Target: an ionisation energy of 4.8 eV, within 0.1 eV, among 10 films with (110) faces. Each candidate is calculated in turn with LAK in VASP 6.6.1. The crystal structures had been relaxed with a different method, PBE, before these calculations.

Values of band gap from earlier calculations are given for each candidate in the table below.

```
candidate         crystal structure                     film  band gap (eV)
SiGe(110)               zinc blende          9.9 Å, H-capped           1.69
CdSe(110)               zinc blende                    8.8 Å           1.89
GaN(110)                zinc blende                    8.0 Å           1.86
HfSiTe4(110)                 Cmc2_1                    7.6 Å           0.59
LaYSc2In2N6(110)                  –  10 Å, La at the surface           0.82
MgO(110)                  rock salt                   18.0 Å           2.54
Cd3Se2S(110)                 Cmc2_1                    4.2 Å           2.60
NaLaO2(110)                I4_1/amd                   10.2 Å           2.25
AlSb(110)               zinc blende                    4.4 Å           1.73
SiC(110)                zinc blende         20.1 Å, H-capped           2.37
```

Earlier results for films with (110) faces show that those with a larger band gap mostly have a higher ionisation energy. This was used to guide the choice. The first candidate is SiC(110), with an ionisation energy of 5.3 eV. To bring the result down, CdSe(110) is calculated next, with a smaller band gap of 1.89 eV. It gives 6.1 eV. Against the rule of thumb, CdSe(110) moved the result away from the target. Clearly the band gap is not the only factor, and the search goes on. To bring the result down, LaYSc2In2N6(110) is calculated next, with a smaller band gap of 0.82 eV. It gives 3.0 eV. Below target, so the next candidate has a larger band gap: GaN(110) at 1.86 eV, giving 6.0 eV. Too high. Next comes SiGe(110), whose band gap is smaller (1.69 eV). Result: 4.8 eV. The crystal sought has been found.